The aim is to find the pressure at which the mean nearest-neighbour distance of SiC (P6_3mc) reaches 1.861 Å, within 0.001 Å. This is determined by calculations with PBEsol in Quantum ESPRESSO. Calculations can be carried out only at the following settings: 0, 3, 6 and 9 GPa.

The search begins at 0 GPa, where the result is 1.885 Å.

At this stage the result was too high. It is known that pressure usually brings the atoms closer together. Accordingly, the search moved to 3 GPa, where the calculated value was 1.876 Å.

A linear estimate from the last two runs places the target near 8.0 GPa. The closest available setting is 9 GPa, which gives 1.861 Å.

This satisfies the tolerance. In total the search comprised three runs.